## Finding the biaxial strain in the (100) plane that gives Ni3PtSi4 (Pm) a chosen volume per atom

This part searches for a value of the biaxial strain in the (100) plane that brings the volume per atom of Ni3PtSi4 (Pm) to 12.816 Å³. Results within 0.010 Å³ count as a match. The method is PBE, and the program is VASP 6.6.1. The set of possible settings is -1.5, -1, -0.5 and 0 %, and no others can be run.

The first calculation is at 0 %. The result is 13.033 Å³. So far the result is too high. Since stretching a crystal usually gives it more volume, the next setting should be -0.5 %. The run with -0.5 % gives 12.956 Å³. The last two runs define a straight line. This line reaches the target at roughly -1.41 %. The run at the nearest setting, -1.5 %, gives 12.813 Å³. The target of 12.816 Å³ is met within the tolerance. The search took three runs.